## Finding the biaxial strain in the (001) plane at which B3AsN2 (I-4m2) reaches a target elastic constant C13

The task is to bring the elastic constant C13 of B3AsN2 (I-4m2) to 132.06 GPa, within 1.00 GPa, by changing the biaxial strain in the (001) plane. Each run is a PBEsol calculation in Quantum ESPRESSO. We can only run the calculation at -1.6, -0.8, 0, +0.8 and +1.6 %. No other settings are available.

We begin with -1.6 % and obtain 143.86 GPa. The first run already sat at an end of the range and came out too high. So the search can only move in one direction. We try 0 % next. It gives 132.67 GPa. The result lies within the tolerance of the target value. We stop.